# Worked example: searching crystals of space group P2_1/c for a target formation energy

Let us find, among 9 crystals of space group P2_1/c, one whose formation energy is -1.2755 eV/atom within 0.0400 eV/atom. We calculate the candidates one by one with PBEsol in VASP 6.6.1.

Here is the volume per atom of each candidate, taken from earlier calculations.

| candidate | volume per atom (Å³) |
|---|---|
| LaYAl2O6 | 13.05 |
| Cu2BiS3 | 20.88 |
| Pb2O3 | 15.35 |
| Sn2O3 | 13.89 |
| PbS2O5 | 14.68 |
| CsBSe3 | 28.33 |
| WS2 | 16.77 |
| Ge2O3 | 11.02 |
| TaAsO | 15.22 |

This trend holds for crystals of space group P2_1/c in earlier results: a larger volume per atom mostly comes with a higher formation energy. It helps us decide which candidate to try.

The first candidate is WS2. Its formation energy comes out as -0.5884 eV/atom.

Too high a result points to a smaller volume per atom, and LaYAl2O6, at 13.05 Å³, is calculated next, yielding -3.1780 eV/atom.

A linear estimate from the last two results suggests a volume per atom of roughly 15.78 Å³. We take Pb2O3, whose volume per atom of 15.35 Å³ is nearest, and get -1.0970 eV/atom.

A straight line through the last two results puts the target at a volume per atom of about 15.15 Å³. Of the remaining candidates, TaAsO comes nearest (15.22 Å³), and it gives -1.3030 eV/atom.

That matches the target of -1.2755 eV/atom, so the search ends with this crystal.